Screening crystals that contain zirconium for a target formation energy

The aim is to find, among 14 crystals that contain zirconium, one with a formation energy of -1.29 eV/atom, within 0.04 eV/atom. We calculate the formation energy for one candidate at a time with r2SCAN+D3(BJ) in GPAW.

The mean nearest-neighbour distance of every candidate is already known from earlier calculations:

```
candidate,structure,mean nearest-neighbour distance (Å)
ZrSn3S8,P-3m1,2.5688
ZrTi2S6,P-3m1,2.4690
ZrSnSe4,P-3m1,2.6975
ZrSnSe2S2,Cm,2.5980
ZrTeS2,Pm,2.4779
Zr2Hf3S10,C2/m,2.5445
ZrHfS4,P3m1,2.5513
ZrSe2,P6_3/mmc,2.7063
ZrHf3S8,P-3m1,2.5429
ZrSnTe4,P-3m1,2.9192
ZrSnS4,P-3m1,2.5643
ZrHfCl8,P2,2.3825
ZrHfTe2Se2,P-3m1,2.7829
ZrTiTe4,P2/m,2.8013
```

The choice is guided by earlier results for crystals that contain zirconium, where the formation energy is mostly higher when the mean nearest-neighbour distance is larger. The search begins with ZrHfS4, at -1.89 eV/atom. Since that is too low, we pick ZrHfTe2Se2, whose mean nearest-neighbour distance is larger at 2.7829 Å. Its result is -1.28 eV/atom. This is the crystal the search was after, found after two runs.